# How to find the share of Lu replaced by Zr that gives LuB2 (P6/mmm) a wanted bulk modulus

Using PBEsol in VASP 6.6.1, we calculate the bulk modulus of LuB2 (P6/mmm) at several settings of the share of Lu replaced by Zr, looking for the one that gives 251.8 GPa within 3.0 GPa. Runs are available at 0, 33.3, 66.7 and 100 % and at no other settings.

A first calculation at 33.3 % yields 208.1 GPa. This falls short of the target. To find out which way to move, we make a second run at 0 %, which gives 188.0 GPa. Since the value moved away from the target, we switch direction and run at 66.7 %, which gives 229.8 GPa. Since the last step helped but fell short, the next run is at 100 %, further along. It gives 250.6 GPa. This is close enough: 100 % gives 250.6 GPa, so the target of 251.8 GPa is met after four runs.

The table below lists every run described above, in the order in which it was made.

| share replaced (%) | bulk modulus (GPa) |
|---|---|
| 33.3 | 208.1 |
| 0 | 188.0 |
| 66.7 | 229.8 |
| 100 | 250.6 |